Which of 15 crystals of space group P6_3/mmc has a density of 17.3 g/cm³, within 0.3 g/cm³, was determined by calculating the density of the candidates one by one with PBE in VASP.

The candidates are listed below together with their known mean atomic mass.

| candidate | mean atomic mass (u) |
|---|---|
| VAgCl3 | 53.0 |
| ZnOs2 | 148.6 |
| LiPS3 | 26.8 |
| Mg5O | 22.9 |
| InAs2 | 88.2 |
| KCl | 37.3 |
| Si2I | 61.0 |
| CsSm3 | 146.0 |
| MoSb | 108.9 |
| Na3ZrB | 34.2 |
| RbCl3 | 48.0 |
| Cs3Ir | 147.7 |
| K2WF | 70.3 |
| PtH2 | 65.7 |
| Ca3Ni | 44.7 |

The choice of the next candidate was based on earlier results for crystals of space group P6_3/mmc, according to which a higher mean atomic mass is mostly accompanied by a higher density.

For PtH2, the first candidate, the density was calculated as 8.4 g/cm³. Since the value fell short of the target, ZnOs2, with a higher mean atomic mass of 148.6 u, was calculated next, yielding 17.2 g/cm³. This crystal is therefore the one that was sought, and the search was ended.